At what pressure does AlBSbP (P3m1) reach a volume per atom of 18.022 Å³, within 0.090 Å³? Calculations with PBEsol+D3(BJ) in SIESTA can answer that, as follows. Of all the settings one might want, only 0, 3, 6, 9 and 12 GPa can actually be computed.

A first run at 0 GPa comes out at 19.047 Å³. The value so far is too high. Since pressure lowers the volume per atom, the next setting to try is 6 GPa, which gives 17.990 Å³. This result is close enough to 18.022 Å³, and the search ends after two runs. Interpolated between the calculated points, the setting for exactly 18.022 Å³ is roughly 5.82 GPa.